### Locating the pressure at which Ba2NbInO6 (P4/mmm) attains a prescribed mean nearest-neighbour distance

Calculations with PET-OMat-S in UPET are used to determine the pressure at which Ba2NbInO6 (P4/mmm) attains a mean nearest-neighbour distance of 2.2160 Å, to within 0.0020 Å. The calculations, however, can be carried out only at the settings 0, 3, 6 and 12 GPa, and the answer must therefore be sought among these values.

The first run, at 3 GPa, gives 2.2017 Å.

It is known that pressure usually brings the atoms closer together. With the current value too low, this fixes the side on which the search must continue, and the run with 0 GPa returned 2.2147 Å.

The result falls within the tolerance of the target, and the search is complete after two runs.